We want the strain along [001] under uniaxial stress at which CoPd2PtSi4 (Pm) has a volume per atom of 14.293 Å³, to within 0.005 Å³. To find it we run PBE in VASP at several settings. Only -0.75, 0, +0.75 and +1.5 % are available as settings for a run.

We start at 0 % and get 14.265 Å³. The current result is too low. It helps to recall that stretching a crystal usually gives it more volume. Following that, we moved to +0.75 %, with a result of 14.296 Å³. This is close enough to the target of 14.293 Å³, and the search stops after two runs.